The question is which of 9 crystals that contain titanium has a formation energy of -2.2275 eV/atom, within 0.1000 eV/atom. I calculate the formation energy for one candidate at a time with PBE in the unnamed code.

From earlier calculations I already have the mean nearest-neighbour distance for every candidate:

| candidate | structure | mean nearest-neighbour distance (Å) |
|---|---|---|
| ZrTi3TaN5 | I4mm | 2.12 |
| Ti2GeSnO8 | Immm | 1.94 |
| HfTi2Nb3N6 | Pmm2 | 2.17 |
| TiCo3Ru3Mo | Pm | 2.58 |
| Ti8Mn4BeOs3 | Pm-3m | 2.61 |
| SrTi2PbO6 | Pmm2 | 1.99 |
| Zr3TiO8 | C222 | 2.02 |
| Hf2TiMo | Heusler | 2.92 |
| TiAl2Co | I4/mmm | 2.63 |

Among crystals that contain titanium, a larger mean nearest-neighbour distance has mostly gone with a higher formation energy in earlier results. I let this guide my choice.

The first candidate is TiAl2Co, which gives -0.2953 eV/atom. Since the result exceeds the target, I choose ZrTi3TaN5, with a smaller mean nearest-neighbour distance of 2.12 Å. It yields -1.5158 eV/atom. Too high. The next candidate has a smaller mean nearest-neighbour distance: Ti2GeSnO8 (1.94 Å). The result is -2.2899 eV/atom. With this crystal the target is met, and I end the search after three runs.